Locating a chosen minimum direct gap within crystals of four elements

I looked for a crystal among 13 crystals of four elements with a minimum direct gap of 0.715 eV, within 0.100 eV, calculating the minimum direct gap for one candidate at a time with r2SCAN in VASP.

The table below gives the mean nearest-neighbour distance of every candidate, taken from earlier calculations.

| candidate | mean nearest-neighbour distance (Å) |
|---|---|
| Ga4CdSb4Se (R3m) | 2.62 |
| SrCa2SbN (P4/mmm) | 2.68 |
| YAlIn2N4 (I-4) | 2.02 |
| Cd6Te4SeS (P3) | 2.69 |
| TaSn2BiO6 (R-3) | 2.10 |
| HfTiPb2O6 (Imm2) | 2.04 |
| ZnPb3SeS3 (Pm) | 2.56 |
| Ga2In2SbP3 (Amm2) | 2.47 |
| ZrHfPb2O6 (Pmm2) | 2.13 |
| Y2ScBN4 (P2/m) | 2.10 |
| Pb5TeSe2S2 (I-4m2) | 2.92 |
| LuTaPb2O6 (P4/mmm) | 2.18 |
| K2LiVS4 (Fddd) | 2.47 |

I picked the next candidate using a trend seen in earlier results for crystals of four elements, where those with a larger mean nearest-neighbour distance mostly have a smaller minimum direct gap.

For the first candidate, HfTiPb2O6, the calculation gives 3.154 eV.

To bring the result down, I turned to Cd6Te4SeS, which has a larger mean nearest-neighbour distance of 2.69 Å. Its result is 0.859 eV.

The value is above the target. Moving to a larger mean nearest-neighbour distance, I calculated Pb5TeSe2S2, whose mean nearest-neighbour distance is 2.92 Å, and found 0.758 eV.

This crystal is therefore the one I was looking for.